The task: among 11 crystals of three elements, find one with a formation energy of -0.70 eV/atom, within 0.03 eV/atom. Each candidate is calculated in turn with PBE in VASP. The table lists the known mean atomic mass of each candidate:

| candidate | structure | mean atomic mass (u) |
|---|---|---|
| HfTiC2 | R3m | 63 |
| AlIn4As5 | R3m | 86 |
| NbAl2Ru3 | P-3m1 | 75 |
| TaVRe2 | P2/m | 151 |
| Zn4CoO5 | Immm | 40 |
| HfTiTe4 | P-4m2 | 123 |
| NbVTe5 | Amm2 | 112 |
| Co2CuAg | P4mm | 72 |
| TaNbS5 | Pmn2_1 | 62 |
| Zn6Se5S | P3m1 | 68 |
| HgZnTe2 | P4/mmm | 130 |

Among crystals of three elements, a higher mean atomic mass mostly goes with a higher formation energy. Earlier results show this. We use it to pick the next candidate.

First up: HfTiC2, with a formation energy of -0.26 eV/atom. Too high. We move to a lower mean atomic mass and pick Zn4CoO5 (40 u). The result is -1.13 eV/atom. Draw a straight line through the last two results. It reaches the target near a mean atomic mass of 51 u. The closest remaining candidate is TaNbS5 (62 u), which gives -0.70 eV/atom. This is within the tolerance. It is the crystal we were looking for.